Searching crystals of space group P-4m2 for a chosen band gap

Our task is to find a crystal. It should have a band gap of 0.58 eV, within 0.07 eV. The candidates are 11 crystals of space group P-4m2, and we calculate them one by one with LDA in PySCF. Keep in mind how the structures were prepared. They were relaxed earlier with PBEsol.

The mean atomic mass does not need to be calculated. The table below gives it for every candidate.

| candidate | mean atomic mass (u) |
|---|---|
| YAlN2 | 35.98 |
| HgPbTe2 | 165.75 |
| GaBP2 | 35.62 |
| Al2SbP | 51.67 |
| Al4AsP3 | 34.47 |
| In2AsP | 83.88 |
| YNbO4 | 40.97 |
| In2SbP | 95.59 |
| ScTaO4 | 48.32 |
| ScNbO4 | 33.64 |
| LaNbO4 | 49.30 |

Here is a useful pattern from earlier results. Among crystals of space group P-4m2, the band gap is mostly smaller when the mean atomic mass is higher. This guides the search.

First we calculate Al4AsP3. The result is 1.35 eV. This result is too high. So we pick a crystal with a higher mean atomic mass. We choose In2AsP, whose mean atomic mass is 83.88 u. It gives 0.00 eV. A straight line through the last two results puts the target at a mean atomic mass of about 62.65 u. Of the remaining candidates, Al2SbP comes nearest (51.67 u), and it gives 0.54 eV. This is the crystal we were looking for. The search stops here.